Screening crystals that contain titanium for a chosen value of Debye temperature

Which of these 12 crystals that contain titanium has a Debye temperature of 195.0 K, within 20.0 K? I answered this with PET-OMAD-S calculations in UPET 0.3.1, one candidate after another. Below is the volume per atom of each candidate, taken from earlier calculations.

```
candidate           volume per atom (Å³)
HfTi (P4/mmm)                     19.131
Ti3SiS8 (R-3m)                    18.398
Ti4V3N7 (C2/m)                     8.935
TiNb (CsCl type)                  16.759
TiAlPd2 (Heusler)                 14.738
TiNbRu6 (P4/mmm)                  14.012
TiNb2B6 (R-3m)                     8.865
TiMoCN (P3m1)                     10.004
TiNbIr6 (P-6m2)                   14.351
ZrTi3N4 (Pm-3m)                   10.019
Ti3MoSi2Ge2 (Pmm2)                14.946
Hf2TiN3 (I4/mmm)                  10.796
```

Among crystals that contain titanium, a larger volume per atom has mostly gone with a lower Debye temperature in earlier results, so I let that guide which candidate to try.

Starting with TiNb2B6, I obtain a Debye temperature of 912.8 K. That is too high, so I take a crystal with a larger volume per atom: HfTi, with 19.131 Å³. It gives 208.9 K. The result for HfTi is 208.9 K, which meets the target. In total I made two runs.